Screening crystals that contain oxygen for a chosen value of band gap

Which of the 13 crystals that contain oxygen has a band gap of 5.03 eV, within 0.20 eV? We calculate the band gap of one candidate after another with HSE06 in VASP. All structures had been relaxed with PBE before the properties were calculated with a different method. The table below gives the mean atomic mass of each candidate, which is already known.

| candidate | structure | mean atomic mass (u) |
|---|---|---|
| In2Ge2O7 | C2/m | 44.3 |
| Ba2SnPbO6 | Fm-3m | 69.7 |
| Si3SnO8 | P3 | 27.6 |
| Ba2SnO4 | I4/mmm | 65.3 |
| BaTi3Pb2O9 | P3m1 | 56.0 |
| Mg3ZnO4 | Cmmm | 25.3 |
| Ce3HfO8 | P4/mmm | 60.6 |
| SiO2 | P6_322 | 20.0 |
| LiNbO3 | P4mm | 29.6 |
| SiGeSnO6 | P2 | 35.0 |
| Sr2ZrHfO6 | I4/m | 54.1 |
| ScInO3 | R32 | 41.6 |
| Ba2TiPbO6 | Amm2 | 62.6 |

To decide which candidate to try, we rely on earlier results for crystals that contain oxygen, in which those with a higher mean atomic mass mostly have a smaller band gap.

For the first candidate, Ba2TiPbO6, the calculation gives 1.55 eV.

As this falls short, the next choice is Si3SnO8, whose mean atomic mass of 27.6 u is lower, and its result is 5.15 eV.

The search is thus finished after two runs, since this crystal is the one we set out to find.